# Search over biaxial strain in the (001) plane for a target band gap of SrSe (rock salt)

For SrSe (rock salt), the biaxial strain in the (001) plane is varied until the band gap comes to 3.135 eV within 0.010 eV. Method: HSE06@PBE, program: GPAW 26.7.0. The crystal structures had been relaxed beforehand with PBEsol. Calculations can be carried out at -3, -1.5, 0, +1.5 and +3 % and at no other settings.

The first run is made at 0 %. Result: 3.082 eV.

The value is below the target. A second run at −1.5 % is made to find the direction and gives 3.003 eV.

The last two runs, joined by a straight line, put the target near +1.0 %. At +1.5 %, the nearest available setting, 3.109 eV is obtained.

The last step went the right way but not far enough, so +3 % is tried next. It gives 3.137 eV.

The result lies within the tolerance of the target, so the search was ended after four runs.

All runs described above are listed below in the order in which they were carried out.

```
strain (%)	band gap (eV)
0	3.082
-1.5	3.003
1.5	3.109
3	3.137
```